For Ga6Se7 (P2_1/m), the density should be 6.2 g/cm³, within 0.1 g/cm³. Which pressure gives this? LDA calculations in CP2K are used to find out. We can run the calculation at 0, 2, 4 and 8 GPa only.

The first run is at 0 GPa. It gives 6.0 g/cm³.

At this point the value is too low. The next setting follows from a known fact: pressure raises the density. So we take 2 GPa. This gives 6.2 g/cm³.

This is within the tolerance. The search ends.